Selection of a crystal by Fermi velocity among crystals that contain cobalt

The task is to find which of 10 crystals that contain cobalt has a Fermi velocity of 1.68 ×10⁵ m/s, within 0.03 ×10⁵ m/s. The Fermi velocity is calculated for one candidate at a time with LDA in Elk. The crystal structures had been relaxed with r2SCAN before these calculations. The mean atomic mass of each candidate is already known and is listed below.

\begin{tabular}{lr}
\hline
candidate & mean atomic mass (u) \\
\hline
TaCo2Ir (P4/mmm) & 122.8 \\
HfAlCoCu (Pmm2) & 82.0 \\
TaAlCoCu (Pmm2) & 82.6 \\
CoAu3 (Cu3Au type) & 162.5 \\
AlCoCuW (P4mm) & 83.3 \\
TiAl2Co (P4/mmm) & 40.2 \\
CoSi2 (fluorite) & 38.4 \\
NbCo2Ir (P4/mmm) & 100.7 \\
TiCo2Ir (P4/mmm) & 89.5 \\
TiAlCoCu (Pmm2) & 49.3 \\
\hline
\end{tabular}

Earlier results for crystals that contain cobalt show that those with a higher mean atomic mass mostly have a lower Fermi velocity. This guides the choice of candidates. For TaCo2Ir, the first candidate, the calculated Fermi velocity is 3.10 ×10⁵ m/s. Too high. Moving to a higher mean atomic mass, the next run is CoAu3 (mean atomic mass 162.5 u), with a result of 1.67 ×10⁵ m/s. The result matches the target, which identifies this crystal as the one sought and ends the search.